Using VASP 6.6.1 and PBEsol, a series of runs was performed on Cd4HgTe5 (R3m) to locate the biaxial strain in the (0001) plane at which its volume per atom equals 34.9 Å³ within 0.1 Å³. Only the following settings can be computed: -1.6, -0.8, 0, +0.8 and +1.6 %.

A first calculation at -0.8 % gives a value of 34.0 Å³. The result up to this point is too low. Given that stretching a crystal usually gives it more volume, the setting +0.8 % is taken next, and it gives 34.6 Å³. Fitting a straight line to the two most recent points suggests about +1.60 %. The closest setting that can be used is +1.6 %, where the result is 34.9 Å³. This value meets the target within the tolerance, and the search is therefore complete.